For Li3N (P6/mmm), the biaxial strain in the (10-10) plane is varied until the minimum direct gap equals 1.49 eV within 0.02 eV. Each run uses PBE in Quantum ESPRESSO 7.5. Before these calculations, all structures had been relaxed with PBEsol. Only the settings -3, -1.5, 0, +1.5 and +3 % are accessible to the calculations.

At +1.5 %, the first calculation yields 1.20 eV. Below target. To find the direction, the next run is made at +3 %, which gives 1.08 eV. The last two runs define a straight line that meets the target at about -2.1 %. At -1.5 %, the nearest setting available, the result is 1.41 eV. A straight line through the last two runs reaches the target at about -2.6 %. The nearest available setting is -3 %, which gives 1.50 eV. This meets the target of 1.49 eV within the tolerance, and the search is complete after four runs.